Screening crystals of three elements for a given volume per atom

Using SevenNet 0.13.0 with SevenNet-0, the volume per atom is calculated for candidates from 11 crystals of three elements, one at a time, until one reaches 10.530 Å³ within 0.500 Å³. The mean atomic mass is already known for every candidate and is listed below.

| candidate | structure | mean atomic mass (u) |
|---|---|---|
| Fe2Ni9Pt | P-3m1 | 69.58 |
| Cd3HgS4 | P3m1 | 83.26 |
| SmCuSn | P6_3mc | 110.87 |
| WMo2N3 | P6_3/mmc | 69.63 |
| Al2In3P5 | Imm2 | 55.33 |
| ZrSiC2 | R3m | 35.83 |
| In3Cu5O4 | Cm | 60.52 |
| MgTaO3 | cubic perovskite | 50.65 |
| Si7GeC8 | P3m1 | 22.83 |
| Si3PbO8 | Immm | 34.95 |
| TaNb2P3 | P-6m2 | 76.61 |

In earlier work on crystals of three elements, those with a higher mean atomic mass were mostly found to have a larger volume per atom. Candidates are picked with this in mind.

The search starts with Cd3HgS4, which gives 26.498 Å³. The result lies above the target. The next choice, Si7GeC8, has a lower mean atomic mass of 22.83 u and gives 10.712 Å³. At 10.712 Å³, Si7GeC8 satisfies the target of 10.530 Å³, so the search is complete after two runs.